# Choosing among crystals that contain arsenic by their densities

We search 12 crystals that contain arsenic for a density of 4.47 g/cm³, allowing 0.06 g/cm³. The candidates are calculated one after another with PBE+D3(BJ), using CP2K. The following table gives the known mean atomic mass for each candidate.

| candidate | mean atomic mass (u) |
|---|---|
| AlInSbAs (P3m1) | 84.6 |
| AlIn4Sb3As2 (Cm) | 100.1 |
| Sn4As3P (Pm-3m) | 91.3 |
| Al3GaSbAs3 (Ima2) | 62.1 |
| GaAlAs2 (P-4m2) | 61.6 |
| SrCa3Zn2As4 (Amm2) | 63.8 |
| Al3In2As4P (Cm) | 64.1 |
| Al2Ga3As4P (R3m) | 59.4 |
| SrZnAsI (Pmm2) | 88.7 |
| AlBSbAs (R3m) | 58.6 |
| In4As3P (Cm) | 89.4 |
| AlAs (wurtzite) | 51.0 |

Earlier results for crystals that contain arsenic show that those with a higher mean atomic mass mostly have a higher density. This guides the choice.

The first candidate is Sn4As3P, with a density of 6.51 g/cm³. The result is above the target. We therefore turn to a crystal with a lower mean atomic mass, namely AlAs (51.0 u), and obtain 3.72 g/cm³. A linear estimate based on the last two results points to a mean atomic mass of about 61.8 u. We take GaAlAs2, whose mean atomic mass of 61.6 u is closest among those left, and get 4.46 g/cm³. Since this result lies within the tolerance, this crystal is the one sought.